The goal is to find the biaxial strain in the (111) plane at which the mean nearest-neighbour distance of SrZrO3 (cubic perovskite) comes to 2.2793 Å, give or take 0.0009 Å. The tool for this is PBE, run in VASP 6.6.1. Runs were possible at a fixed set of values, namely 0, +1, +2 and +3 %.

The first run, at 0 %, gives 2.2604 Å. A known effect guides the next step: stretching a crystal usually moves its atoms apart. The value so far is too low. So the search moves to +1 %. That run gives 2.2660 Å. A linear estimate from the last two runs puts the target near +3.4 %. We run at +3 %, the nearest setting. The result is 2.2788 Å. That counts as a match for 2.2793 Å. The search stops after three runs.